We determine the pressure at which RuSi (P2_13) has a volume per atom of 12.94 Å³. The tolerance is 0.04 Å³. Calculations use r2SCAN as implemented in the unnamed code. Calculations are available only at -2, -1, 0, 1.8, 4.2, 9 and 30 GPa.

We begin with 0 GPa, which gives 13.03 Å³. The current result is too high. It is known that pressure lowers the volume per atom. This points to 1.8 GPa, which yields 12.93 Å³. This agrees with the target within the tolerance, and the search ends.